The formation energy of 11 crystals that contain titanium is calculated one candidate at a time, with PET-OMat-S in UPET, until one reaches −1.27 eV/atom within 0.07 eV/atom.

The table gives the mean nearest-neighbour distance of every candidate from earlier calculations.

| candidate | mean nearest-neighbour distance (Å) |
|---|---|
| HfTiMo2Si4 (Pmm2) | 2.59 |
| TiTaCoRu (Pmmm) | 2.66 |
| TiVMoN3 (Imm2) | 2.07 |
| Zr2TiN3 (Immm) | 2.22 |
| TiAl2W (I4/mmm) | 2.75 |
| MgTiBi2S6 (R3) | 2.52 |
| TiV3Mo8 (P-4m2) | 2.73 |
| HfTi2CN2 (P3m1) | 2.17 |
| Ti8Ge7C (F-43m) | 2.36 |
| Ti2TaRu4Mo (P4/mmm) | 2.69 |
| Ti3Al2W3C4 (P-3m1) | 2.23 |

Earlier results for crystals that contain titanium show that a larger mean nearest-neighbour distance mostly goes with a higher formation energy. This guides the choice of candidates. Starting with Zr2TiN3 gives a formation energy of −1.76 eV/atom. The result lies below the target, so Ti8Ge7C is tried next, as its mean nearest-neighbour distance is larger (2.36 Å). It gives 0.31 eV/atom. Drawing a straight line through the two most recent results points to a mean nearest-neighbour distance of roughly 2.25 Å. Among the candidates left, Ti3Al2W3C4 lies closest, at 2.23 Å, and its calculation returned −0.50 eV/atom. After three runs, no crystal was found. The results so far and the guiding rule place the mean nearest-neighbour distance of the wanted crystal between 2.22 Å and 2.23 Å. None of the remaining candidates lies in this interval. The nearest value was that of Zr2TiN3, −1.76 eV/atom.